### Finding the biaxial strain in the (001) plane that gives Ba4BiSb (I4mm) a chosen mean nearest-neighbour distance

This section searches for the biaxial strain in the (001) plane that brings the mean nearest-neighbour distance of Ba4BiSb (I4mm) to 3.6069 Å, to within 0.0009 Å, using r2SCAN calculations in GPAW. The choice is limited to -3, -2, -1 and 0 %, since these are the only settings at which runs can be made.

At −2 %, the first run yields 3.6130 Å. The value is too high, but one run alone does not show the direction. A run at −1 % follows and gives 3.6068 Å.

This is close enough to the target to fall within the tolerance, and the search finishes with two runs. By interpolation between the runs, the setting for exactly 3.6069 Å is about −1.02 %.